Among 12 crystals of space group C2, we look for one with an effective hole mass of 0.55 mₑ, within 0.06 mₑ. We calculate candidates one by one with PBEsol in VASP.

The next table collects the band gap for each candidate, as found in earlier calculations.

```
candidate    band gap (eV)
Sc2AlInN4              1.5
ZnHgSnSe2S2            0.8
Zr3Ge3N8               1.5
TaNbAg2O6              1.5
Li4SiCS6               1.1
Al3GaCd2Se8            1.7
Li2Ga2Se3S             2.3
Al3InCd2Se8            1.6
Lu2TaNbO8              3.6
LuYTa2O8               3.9
Mg2Ge2SbAs3            0.5
Ga2In3P5               1.0
```

For crystals of space group C2, earlier results link a larger band gap to a larger effective hole mass in most cases. We let this steer the search. Our first choice, LuYTa2O8, yields 1.83 mₑ. Since the value lies above the target, we move to a smaller band gap and take Al3GaCd2Se8, at 1.7 eV. It yields 0.35 mₑ. Linear estimate: a band gap of about 2.0 eV. Among the remaining crystals, Li2Ga2Se3S (2.3 eV) comes nearest, and its result is 0.47 mₑ. We need a higher value, so we choose Lu2TaNbO8, with a larger band gap of 3.6 eV. Its result is 1.75 mₑ. After four runs, we stop the search. The rule and the results point to a band gap between 2.3 eV and 3.6 eV, and no candidate we have not yet tried lies in that window. Li2Ga2Se3S comes closest, with 0.47 mₑ.